Among 12 crystals that contain nitrogen, I searched for the one whose effective hole mass is 1.4 mₑ, with a tolerance of 0.1 mₑ. I calculated the effective hole mass for each candidate in turn using LDA in CP2K 2026.2.

For each candidate, the minimum direct gap is known from earlier calculations, as shown in the following table.

```
candidate   structure  minimum direct gap (eV)
YScAl2N4         R-3m                     1.42
ScAlN2         P4/mmm                     0.49
GaInN2         Pmc2_1                     0.56
YAlN2            C2/m                     1.44
ScAlN2          P-6m2                     2.02
B4P3N           P-43m                     0.59
Y2ScGaN4         C2/m                     1.21
Ge2N2O           Imm2                     3.62
MgScGaSnN4         Pm                     1.44
ZnSnN2           R-3m                     0.79
YAl2GaN4         P3m1                     2.39
Sc2AlGaN4        C2/m                     1.56
```

Earlier results for crystals that contain nitrogen show that those with a larger minimum direct gap mostly have a larger effective hole mass. I used this to guide my choice.

For YAl2GaN4, the first candidate, I got an effective hole mass of 0.8 mₑ. The value was too low. I therefore picked Ge2N2O, with a larger minimum direct gap of 3.62 eV, and got 1.4 mₑ. That meets the target of 1.4 mₑ within the tolerance, so this is the crystal I wanted, found after two runs.